# A target minimum direct gap among crystals that contain beryllium

The runs below search 15 crystals that contain beryllium for one with a minimum direct gap of 2.03 eV, within 0.06 eV. Candidates are taken in turn, and each is calculated with PBEsol in VASP. Values of the mean nearest-neighbour distance for all candidates, taken from earlier calculations, appear in the following table.

| candidate | structure | mean nearest-neighbour distance (Å) |
|---|---|---|
| Be4CdS5 | R3m | 2.1261 |
| BeCd4Te3Se2 | Cm | 2.5523 |
| BeAl2SiAs4 | I-42m | 2.3341 |
| Be3CdSeS3 | Amm2 | 2.1991 |
| ZnBe3Se4 | P3m1 | 2.2489 |
| Zn3Be2TeS4 | R3m | 2.2540 |
| Zn3Be2Se4S | R3m | 2.2902 |
| Mg2BeCd4Se7 | R3m | 2.5196 |
| NaBeBi | P6_3/mmc | 2.7620 |
| Zn3Be2Se4S | I-4m2 | 2.3126 |
| BeCd2HgTe4 | Pmm2 | 2.6278 |
| Be2Cd2TeSe3 | P3m1 | 2.3843 |
| SrBe2N2 | I4/mcm | 1.8577 |
| BeCu2SiSeS3 | Cm | 2.1795 |
| BeCd2SeS2 | Imm2 | 2.2630 |

For crystals that contain beryllium, earlier results show that the mean nearest-neighbour distance and the minimum direct gap mostly move in opposite directions, with a larger mean nearest-neighbour distance usually meaning a smaller minimum direct gap. This pattern guided which candidates were tried.

The search begins with Be2Cd2TeSe3, and the calculation gives 1.11 eV.

That result is too low, so the next candidate is a crystal with a smaller mean nearest-neighbour distance: Be4CdS5, whose mean nearest-neighbour distance is 2.1261 Å. It gives 1.85 eV.

Since the value lies below the target, the search moves to a smaller mean nearest-neighbour distance and takes SrBe2N2 (1.8577 Å), which yields 2.02 eV.

This crystal is the one that was looked for, and the search stopped here.